To answer at which share of Si replaced by C the bulk modulus of Si3Ge5 (P-43m) reaches 69.32 GPa within 3.00 GPa, runs with PET-OMat-S in UPET 0.3.1 are carried out. Within this work, runs are possible at 0, 33.3, 66.7 and 100 % and at no other settings.

Starting at 33.3 %, the calculation gives 80.71 GPa. One run does not reveal in which direction a lower value lies, so a second run is made at 66.7 %. The result is 97.83 GPa. A straight line through the last two runs reaches the target at about 11 %. The nearest available setting is 0 %, and it gives 68.72 GPa. Here the tolerance is met, and the search stops after three runs in total.